# Crystals that contain phosphorus: looking for a chosen effective electron mass

This search covers 11 crystals that contain phosphorus. The goal is an effective electron mass of 0.29 mₑ within 0.01 mₑ, and we calculate candidates one at a time using TASK in GPAW 26.7.0. For the structures, we relied on a prior relaxation with PBEsol. For each candidate, the band gap from earlier calculations is as follows.

```
candidate           band gap (eV)
In3CuP2Te2 (P-4m2)            0.8
GaP (zinc blende)             2.4
AlInP2 (P3m1)                 2.4
GaIn2P3 (I-4m2)               2.0
InP (zinc blende)             1.8
AlP (zinc blende)             2.5
BP (zinc blende)              1.5
AlGaInP3 (P3m1)               2.2
Ga3SbP2 (I-4m2)               1.3
Li3P (P6_3/mmc)               1.7
Sc2AsPO8 (I-4m2)              5.5
```

For crystals that contain phosphorus, earlier calculations suggest that the band gap and the effective electron mass tend to rise together: a larger band gap mostly means a larger effective electron mass. That guides which candidate to try.

1. Our first calculation is for In3CuP2Te2 and gives 0.09 mₑ.
2. That is too low, so a crystal with a larger band gap is next: InP, whose band gap is 1.8 eV. It gives 0.12 mₑ.
3. Below the target. AlP has a larger band gap, 2.5 eV, and gives 0.31 mₑ.
4. The value lies above the target, and GaP, whose band gap of 2.4 eV is smaller, is tried next. The result is 0.30 mₑ.

That matches the target of 0.29 mₑ, and the search ends after four runs.